Thickness of a film with (11-20) faces as a control of the mean nearest-neighbour distance in AlCu (R-3m)

Using PET-OMat-S in UPET, we search for the thickness of a film with (11-20) faces at which AlCu (R-3m) has a mean nearest-neighbour distance of 2.509 Å, to within 0.003 Å. Calculations are available only at 5.5, 6.9, 8.2 and 9.6 Å.

The first run, at 6.9 Å, gives 2.548 Å. With the value too high and only one point available, the direction is unclear. A second run at 9.6 Å gives 2.563 Å. The last step moved in the wrong direction, so the next run is at 5.5 Å, on the other side. It gives 2.510 Å. This value falls within the tolerance, and no further runs are needed.